**Which of the crystals of three elements comes closest to the wanted density**

We want to find, among 8 crystals of three elements, one whose density is 4.6 g/cm³ to within 0.2 g/cm³. Each candidate is calculated in turn with PET-OMat-S in UPET. For guidance, the table below gives the known mean atomic mass of each candidate.

```
candidate                  mean atomic mass (u)
ZrNbN2 (P4/mmm)                            53.0
Hf3TiN4 (Imm2)                             79.9
Al2SbAs (Pmn2_1)                           62.7
LaAl3C3 (P6_3/mmc)                         36.6
Li2NiO2 (Immm)                             20.9
Na6ICl5 (Cmmm)                             36.8
K5SnAs3 (P2_1/c)                           59.9
SrHfO3 (cubic perovskite)                  62.8
```

The choice is guided by a pattern seen in earlier results for crystals of three elements: a higher mean atomic mass mostly comes with a higher density.

Starting with ZrNbN2, the density is 7.6 g/cm³. Because the result is too high, we choose LaAl3C3 next, whose mean atomic mass of 36.6 u is lower. Its value is 4.5 g/cm³. That matches the target of 4.6 g/cm³ closely enough, and this crystal is the one the search was after.